The task is to find the biaxial strain in the (110) plane at which B2PN (I-42d) has a bulk modulus of 226.6 GPa, to within 1.0 GPa. The bulk modulus is calculated with PBEsol in Quantum ESPRESSO. Keep in mind that the crystal can be computed at 0, +0.5, +1 and +1.5 % only.

The search begins with a run at 0 %, which gives 242.7 GPa.

Next comes +0.5 %, which gives 234.9 GPa. It is chosen because the first run, made at the extreme setting, gave a value that was too high, so only settings on the opposite side are left to try.

A linear estimate based on the last two runs gives about +1.03 %. Running at the nearest setting, +1 %, yields 227.2 GPa.

That result is close enough to 226.6 GPa, and the search stops after three runs.